## Progress on finding the strain along [111] under uniaxial stress that gives LaInCu2 (Heusler) the wanted volume per atom

Our aim was to locate the strain along [111] under uniaxial stress at which LaInCu2 (Heusler) has a volume per atom of 18.995 Å³, allowing a deviation of 0.020 Å³, and we did this through a series of WC calculations in SIESTA. Our runs are restricted to -4.5, -3, -1.5 and 0 %, which means any answer must come from among these points.

The search opened with a run at 0 %, which gave 19.286 Å³. The value obtained so far was too high, and since stretching a crystal usually gives it more volume, the search moved to -3 %, which gave 19.068 Å³. From a linear estimate based on the last two runs we expected the target at about -4.0 %, so we ran at -4.5 %, the closest setting available, and obtained 18.947 Å³. With the neighbouring settings -4.5 % and -3 % bracketing the target of 18.995 Å³ but neither result within the tolerance, the search concluded without success. Of the two, -4.5 % came nearest, at 18.947 Å³. Linear interpolation between them gives an estimate of about -3.9 %.